The question was which pressure gave CsCl (rock salt) a mean nearest-neighbour distance of 3.4166 Å, within 0.0100 Å. It was answered with calculations using PBE in CP2K 2026.2. The set of settings at which runs could be made was restricted to 0, 1, 2, 3 and 4 GPa.

The search began at 0 GPa, which gave 3.5562 Å.

Because pressure usually brings the atoms closer together, a result that was too high indicated which side to search next. The workflow ran 1 GPa and obtained 3.4749 Å.

The last two runs, joined by a straight line, pointed to about 1.7 GPa. At 2 GPa, the closest available setting, the result was 3.4151 Å.

This met the tolerance, and no further runs were needed. In total, three runs were made.